### Choosing the share of N replaced by As for a target volume per atom in AlN (rock salt)

This section looks for the share of N replaced by As that brings the volume per atom of AlN (rock salt) to 18.339 Å³ within 0.500 Å³. Each run is an r2SCAN calculation in VASP 6.6.1. Calculations are limited to this set: 0, 25, 50, 75 and 100 %.

Starting at 50 %, we obtain 13.513 Å³.

Too low so far. To see which way the value moves, we try 100 % and get 18.152 Å³. The result lies within the tolerance, which completes the search.